The question here is which of 9 crystals of space group Pm has a mean nearest-neighbour distance of 1.83 Å, within 0.03 Å. We calculate the mean nearest-neighbour distance for one candidate at a time, using MACE-MPA-0 in MACE. The table below lists the mean atomic mass of each candidate, which is already known.

```
candidate    mean atomic mass (u)
Ti2CoPdSi4                     47
ZrHf2GeO8                      54
Si2PbN4                        46
MgCd5Te6                      113
TiInH2O4                       29
FeCo2Ni2Pd3                    76
HfSi2SnO8                      40
AlGa3P2N2                      41
YScAl2N4                       30
```

Earlier results suggest a useful rule for crystals of space group Pm: those with a higher mean atomic mass mostly have a larger mean nearest-neighbour distance. The search followed this rule. We start with ZrHf2GeO8, which gives 1.92 Å. The result is above the target. We therefore pick Si2PbN4, whose mean atomic mass is lower at 46 u, and obtain 1.84 Å. This crystal is the one the search was after. Finding it took two runs in total.